### The maximum zone-centre phonon frequency without LO shift of crystals of four elements: a search for a given value

Calculations with MACE-MPA-0 in MACE are performed on one candidate at a time to find which of 10 crystals of four elements has a maximum zone-centre phonon frequency without LO shift of 168 cm⁻¹, within 20 cm⁻¹.

As a starting point, the mean nearest-neighbour distance of each candidate, as determined in earlier calculations, is shown below.

```
candidate     structure  mean nearest-neighbour distance (Å)
LaTiSe2N     I2_12_12_1                               2.3973
Ba3NbRhO7          I4mm                               2.2064
KLaTi2O6          Fm-3m                               2.1247
Ta3Nb4VC4          P3m1                               2.1727
MnNiAuGe          F-43m                               2.6912
ZrZn4Bi2P2       P4/mmm                               2.5718
CoNi2RuSi8         R-3m                               2.3495
Ge2Sb2Te4Se          Cm                               2.8107
ScTaGa2Pt2       Pmc2_1                               2.6027
LuHfAlO5           Amm2                               1.9905
```

In earlier results for crystals of four elements, crystals with a larger mean nearest-neighbour distance were mostly found to have a lower maximum zone-centre phonon frequency without LO shift, and this was taken into account in choosing the next candidate.

The first crystal examined is KLaTi2O6, and its maximum zone-centre phonon frequency without LO shift is 826 cm⁻¹.

This result is too high, so a crystal with a larger mean nearest-neighbour distance is taken next: Ge2Sb2Te4Se, with a mean nearest-neighbour distance of 2.8107 Å. It gives 156 cm⁻¹.

This crystal meets the target within the tolerance and is thus the one being looked for.